Control of the share of Ru replaced by Ir to set the mean nearest-neighbour distance of Ru (hcp)

Objective: the share of Ru replaced by Ir at which Ru (hcp) has a mean nearest-neighbour distance of 2.657 Å, to within 0.004 Å. Method: HSEsol+SOC as implemented in the unnamed code. Calculations are available only at the following settings: 0, 25, 50, 75 and 100 %.

The first setting, 50 %, yields 2.629 Å. Since the value is too low and its dependence on the setting is unknown, a second point at 25 % is calculated: 2.617 Å. The step went the wrong way. A run on the opposite side, at 75 %, gives 2.656 Å. With this result inside the tolerance, the search concludes after three runs.